# Matching of a target band gap within a set of crystals that contain selenium

Calculations with PBE+D3 in Quantum ESPRESSO 7.5 are used to find, among 11 crystals that contain selenium, a crystal whose band gap equals 1.1 eV to within 0.1 eV. Only one candidate is calculated at a time. Prior to these calculations, all structures had been relaxed with PBE+D3(BJ).

The table below summarizes the mean atomic mass of each candidate, which does not need to be calculated.

| candidate | mean atomic mass (u) |
|---|---|
| GaTlTeSe (P-6m2) | 120 |
| Ga2TeSe (P-3m1) | 87 |
| SeO2 (Pmc2_1) | 37 |
| Ga2In2SeS3 (P3m1) | 68 |
| Al4Se3S (P-6m2) | 47 |
| BiSbTe2Se (P2/m) | 133 |
| Bi2Se (P-3m1) | 166 |
| Bi2Se3 (R-3m) | 131 |
| InAuSeS (P3m1) | 106 |
| CaSe2 (I4/mmm) | 66 |
| Ga3InSe3S (P3m1) | 74 |

Among crystals that contain selenium, earlier results indicate that the band gap is mostly smaller where the mean atomic mass is higher. This trend was used in selecting candidates.

1. The first candidate is Bi2Se, for which a band gap of 0.0 eV is obtained.
2. A crystal with a lower mean atomic mass is required because the result lies below the target. GaTlTeSe, with a mean atomic mass of 120 u, is calculated next and gives 0.0 eV.
3. Since the value is too low, the search moves to a lower mean atomic mass. For Ga3InSe3S, with 74 u, 0.7 eV is obtained.
4. A straight line through the last two results places the target at a mean atomic mass of about 48 u. Of the remaining candidates, Al4Se3S (47 u) comes closest and gives 1.1 eV.

This crystal is thus the one sought, and no further candidates were calculated. In total, four runs were made.